Setting the change in volume per atom of MgZnSn2O6 (R3) with the pressure: a worked example

Which pressure gives MgZnSn2O6 (R3) a change in volume per atom of -3.62 %? We accept any result within 0.20 %. To find out, we run PBEsol calculations in SIESTA 5.4.2. Only the following settings can be chosen for a run: 2, 4, 6 and 8 GPa.

Our starting point is 4 GPa. There the calculation gives -2.50 %. The result is above the target. We do not yet know the direction to move. We try 8 GPa and get -4.68 %. From the last two runs, a linear estimate gives about 6.1 GPa. The nearest available setting is 6 GPa. It yields -3.61 %. The result is close enough to the target of -3.62 %. We can stop the search now.